HSE06+D3(BJ) calculations in VASP are used to identify, among 12 films that contain aluminium, a crystal whose ionisation energy equals 7.08 eV within 0.07 eV. One candidate is calculated at a time. All calculations were carried out on structures previously relaxed with PBE. Values of the band gap from earlier calculations are given below for all candidates.

\begin{tabular}{lrrr}
\hline
candidate & crystal structure & film & band gap (eV) \\
\hline
AlInS3(11-20) & R3c & 12.7 Å & 2.5 \\
Al5As3P2(110) & – & 10 Å, P at the surface & 1.5 \\
AlGaBiSb(11-20) & R3m & 9.0 Å & 1.1 \\
AlGa2SbAs2(11-20) & P3m1 & 8.3 Å & 1.5 \\
Al2O3(100) & C2/m & 17.4 Å & 5.9 \\
Al2Ga2InAs5(11-20) & R3m & 8.2 Å & 1.8 \\
Al4AsP3(11-20) & R3m & 7.9 Å & 2.0 \\
Al2AsP(11-20) & R3m & 7.9 Å & 2.0 \\
AlAs(110) & – & 10 Å, As at the surface & 1.4 \\
Al2GaAsP2(11-20) & P3m1 & 3.9 Å & 2.8 \\
Al5Sb2As3(110) & – & 10 Å, Sb at the surface & 0.9 \\
Al3SbAsP(11-20) & P3m1 & 6.2 Å & 0.7 \\
\hline
\end{tabular}

The choice of candidates is guided by earlier results for films that contain aluminium, in which those with a larger band gap mostly show a higher ionisation energy.

A value of 4.73 eV is obtained for AlGaBiSb(11-20), the first candidate.

The result lies below the target, and the next candidate is therefore Al2O3(100), whose band gap is larger at 5.9 eV. A value of 8.13 eV is obtained.

As the result is too high, AlInS3(11-20) is calculated next, its band gap of 2.5 eV being smaller. It yields 7.03 eV.

This crystal is therefore the one sought, and the search was ended after three runs.